Biaxial strain in the (001) plane as a control on the volume per atom of Pt3Rh (Cu3Au type)

At which biaxial strain in the (001) plane would the volume per atom of Pt3Rh (Cu3Au type) come to 14.64 Å³, within 0.01 Å³? We answered this with HISS runs in the unnamed code. Only the settings -1.2, 0, +1.2 and +2.4 % were accessible to the calculations.

The search began at 0 %, with a result of 14.59 Å³. The result so far was too low. It is known that stretching a crystal usually gives it more volume, so +2.4 % was chosen next and gave 14.69 Å³. A linear estimate from the last two runs put the target near +1.2 %, so we ran at +1.2 %, the closest setting available. It gave 14.64 Å³. The value was within the tolerance, which ended the search.

All runs are collected in the following table in the order they were carried out.

| strain (%) | volume per atom (Å³) |
|---|---|
| 0 | 14.59 |
| 2.4 | 14.69 |
| 1.2 | 14.64 |